### Searching films that contain indium for a wanted ionisation energy

We look among 15 films that contain indium for one with an ionisation energy of 5.4 eV, within 0.1 eV. Each candidate is calculated separately with LDA in CP2K 2026.2. The structures used here were not relaxed with the same method: they had been relaxed with PBE beforehand. The band gap of every candidate is already known from previous calculations. The values are collected here:

| candidate | crystal structure | film | band gap (eV) |
|---|---|---|---|
| GaInAs2(11-20) | P3m1 | 8.4 Å | 1.05 |
| In5Sb3As2(100) | I-4m2 | 9.2 Å | 0.52 |
| Al2In3Sb3As2(100) | Imm2 | 8.9 Å | 0.64 |
| In2SbP(110) | – | 8 Å, Sb at the surface | 0.53 |
| Al2Ga2InSb5(11-20) | R3m | 6.7 Å | 0.16 |
| AlIn2AsP2(11-20) | P3m1 | 6.2 Å | 0.63 |
| Al2In3As2P3(11-20) | R3m | 8.3 Å | 1.29 |
| In2O3(0001) | R-3c | 4.9 Å | 1.07 |
| In2SeS(100) | Pmn2_1 | 4.1 Å | 1.02 |
| Al3In3Sb2AsP3(10-10) | P31m | 18.9 Å | 0.35 |
| Sc2InN3(10-10) | P-3m1 | 11.2 Å | 0.36 |
| Y3In2N5(11-20) | R-3m | 6.9 Å | 0.48 |
| AlGaIn2N4(11-20) | P3m1 | 8.4 Å | 0.74 |
| AlInBi2(11-20) | R-3m | 4.3 Å | 0.18 |
| Ga2In3As4P(100) | Imm2 | 6.3 Å | 0.33 |

For films that contain indium, earlier results suggest a simple rule: a larger band gap usually means a higher ionisation energy. We let this rule steer the search.

Our first candidate, Y3In2N5(11-20), gives 4.0 eV. As the value falls short of the target, the next candidate is chosen with a larger band gap. This is Al2In3As2P3(11-20) (1.29 eV), which yields 5.4 eV. The search ends here, since this is the crystal we wanted.